We look for the pressure at which SnTe (rock salt) has a mean nearest-neighbour distance of 3.070 Å, within 0.006 Å. The runs use r2SCAN in GPAW 26.7.0. The available settings are 0, 1.5, 3 and 6 GPa. No other settings can be run.

Starting at 0 GPa yields 3.179 Å. The current value is too high, and pressure usually brings the atoms closer together. We therefore try 1.5 GPa and get 3.145 Å. A straight line through the last two runs reaches the target near 4.8 GPa. The closest available setting is 6 GPa, which gives 3.067 Å. The result meets the tolerance. We stop here.